The task is to identify, among 12 films with (10-10) faces, a crystal whose surface energy equals 2.0 J/m² within 0.1 J/m². Calculations are performed with PBEsol in VASP for one candidate at a time. For each candidate, the mean nearest-neighbour distance is already known from previous calculations, as the table shows.

```
candidate,crystal structure,film,mean nearest-neighbour distance (Å)
ZrSiC2(10-10),P6_3mc,8.5 Å,1.9218
Cd(10-10),hcp,10.2 Å,2.9333
Sr5Mg(10-10),R32,8.1 Å,3.6106
PtTe(10-10),NiAs type,7.3 Å,2.7419
Al2CdPt(10-10),P-3m1,10.7 Å,2.5177
Mn3FeTe4(10-10),P-3m1,10.6 Å,2.6338
MgSiN2(10-10),R-3m,5.7 Å,1.8842
InBi(10-10),NiAs type,3.6 Å,3.0237
ZrHf(10-10),R-3m,4.5 Å,2.9422
MgO(10-10),wurtzite,14.3 Å,1.9424
ZrTi2(10-10),P6/mmm,16.1 Å,2.7362
AlN(10-10),P6_3/mmc,11.4 Å,1.8902
```

In earlier results for films with (10-10) faces, those with a larger mean nearest-neighbour distance have mostly shown a lower surface energy, and the selection of candidates relies on this.

The calculation for ZrHf(10-10), the first candidate, yields 1.8 J/m². Because the last result is too low, we move to PtTe(10-10), whose mean nearest-neighbour distance of 2.7419 Å is smaller. The calculation yields 0.5 J/m². The result for PtTe(10-10) moved away from the target, contrary to the rule of thumb, so the mean nearest-neighbour distance is evidently not the only factor. The search continues nonetheless. To raise the value toward the target, a crystal with a smaller mean nearest-neighbour distance is chosen next: AlN(10-10), at 1.8902 Å, which gives 2.0 J/m². That agrees with the target of 2.0 J/m² closely enough, so this is the crystal in question, and the search stops.